The question is which of 11 crystals that contain lithium has a Debye temperature of 707.48 K, within 20.00 K. We calculate the Debye temperature with PET-OMAD-S in UPET, one candidate at a time.

Earlier calculations give us the volume per atom for each candidate. They are collected here:

| candidate | volume per atom (Å³) |
|---|---|
| LiI (rock salt) | 25.652 |
| Li4Cd2GeSnS8 (Pm) | 21.607 |
| LiAlGe (half-Heusler) | 17.607 |
| Li2AlRh (F-43m) | 13.050 |
| NaLi2Co3O6 (C2/m) | 8.449 |
| Li2InPb (P4/mmm) | 20.202 |
| LiCoO2 (R-3m) | 7.890 |
| Li2AlPb (P4/mmm) | 18.401 |
| Li2NbF6 (P-31m) | 10.770 |
| Li4AlAgSn2 (C2/m) | 18.984 |
| Li2Te (antifluorite) | 22.335 |

Earlier results for crystals that contain lithium show that those with a larger volume per atom mostly have a lower Debye temperature. That gives us a way to choose the next candidate.

1. Let's begin with Li2InPb. Its Debye temperature is 187.70 K.
2. Since that's too low, we look for a smaller volume per atom. For LiCoO2 the volume per atom is 7.890 Å³, and the result is 692.36 K.

This result falls within the tolerance, which makes this crystal the one being looked for.